# Screening of crystals of three elements for minimum direct gap

The search seeks, among 13 crystals of three elements, one with a minimum direct gap of 2.0 eV to within 0.2 eV, calculating each candidate in turn with AM05 in SIESTA 5.4.2.

From earlier calculations, the candidates have the following volumes per atom.

| candidate | structure | volume per atom (Å³) |
|---|---|---|
| Sc2Si2O7 | C2/m | 11.5 |
| LiTaO3 | R-3 | 11.3 |
| CsCu2I3 | Cmcm | 35.2 |
| Li2CN2 | I4/mmm | 12.4 |
| SrHfO3 | Imma | 13.6 |
| Al3GaSb4 | Cm | 29.6 |
| Li2SiN2 | I4/mmm | 14.3 |
| LiAl5S8 | F-43m | 18.0 |
| K2PbO2 | Immm | 23.1 |
| BaSrH4 | P4/mmm | 18.7 |
| InBN2 | P3m1 | 10.5 |
| CuAsSe2 | I-42d | 25.1 |
| AlCuO2 | R-3m | 10.0 |

Earlier results for crystals of three elements show that those with a larger volume per atom mostly have a smaller minimum direct gap, which guides the choice of candidates. Calculation begins with Li2CN2, whose minimum direct gap is 3.9 eV. To lower the result, K2PbO2, with a larger volume per atom of 23.1 Å³, is calculated next: 0.2 eV. A straight line through the last two results puts the target at a volume per atom of about 17.9 Å³. Of those left, LiAl5S8 comes nearest (18.0 Å³) and gives 2.1 eV. LiAl5S8 meets the target of 2.0 eV with 2.1 eV, after three runs.